Which of 11 crystals of space group C2 has a minimum direct gap of 0.89 eV, within 0.06 eV? I calculated the minimum direct gap with PBE+D3(BJ) in Quantum ESPRESSO, one candidate at a time. For each candidate, the formation energy is known from earlier calculations. Here are the values.

| candidate | formation energy (eV/atom) |
|---|---|
| SiPbI6 | -0.645 |
| ZnHg2Se3 | -0.285 |
| Cd3SeS2 | -0.574 |
| SiPbBr6 | -0.926 |
| SiPbCl6 | -1.184 |
| SiGeAs2Cl2 | -0.150 |
| TeSe11 | 0.003 |
| Bi4S3O3 | -0.754 |
| CdSi2PbO7 | -1.981 |
| AlB5P3N3 | -0.334 |
| ZnHg2Te3 | -0.135 |

Earlier results offer a useful hint for crystals of space group C2. Those with a higher formation energy mostly have a smaller minimum direct gap, so I chose with that in mind.

1. The first candidate is TeSe11, and its minimum direct gap comes out as 0.37 eV.
2. The value is too low, so the next candidate has a lower formation energy: ZnHg2Se3, at -0.285 eV/atom, giving 0.86 eV.

That meets the target of 0.89 eV, so this crystal is the one.